Finding the biaxial strain in its plane that gives Re3Te2Se2Br (single layer) a desired band gap

To find out which biaxial strain in its plane gives Re3Te2Se2Br (single layer) a band gap of 1.039 eV, within 0.006 eV, we carry out a series of PBE calculations in Quantum ESPRESSO. Calculations are available only at the following settings: 0, +0.5, +1 and +1.5 %.

A first calculation at 0 % yields 0.912 eV. The opening run was placed at the edge of the range of settings. Its result fell short of the target, which leaves only the settings on one side to explore. Moving to +1 % gives 0.996 eV. Following a straight line through the previous two results leads to about +1.51 %, so the next run is at +1.5 %. It gives 1.038 eV. This is close enough to 1.039 eV to end the search, which took three runs in total.